## Finding the pressure that gives ZrTa7C8 (P2/m) a target lattice parameter a

The study seeks the pressure at which ZrTa7C8 (P2/m) has a lattice parameter a of 5.4758 Å, within 0.0020 Å. We run r2SCAN in VASP to find it. Runs are available at 0, 2.5, 5 and 7.5 GPa and at no other setting.

The search begins at 0 GPa, which gives 5.5037 Å.

The value so far is too high. Since pressure usually shortens the lattice parameters, the search moves to 2.5 GPa, which gives 5.4898 Å.

A straight line through the last two runs reaches the target at about 5.0 GPa. The nearest available setting, 5 GPa, gives 5.4763 Å.

This falls inside the tolerance, and no further run is needed.